The volume per atom of ZnSiP2 (I-42d) should come to 20.78 Å³, within 0.10 Å³. Runs with r2SCAN in the unnamed plane-wave code search for the share of P replaced by As that gives it. Settings are limited to 0, 25, 50, 75 and 100 %.

A first run at 100 % yields 21.46 Å³.

Because the first run already sits at the end of the available range and its result is too high, the search continues on the one remaining side with 75 %, which yields 20.79 Å³. The result is within tolerance, which ends the search after two runs.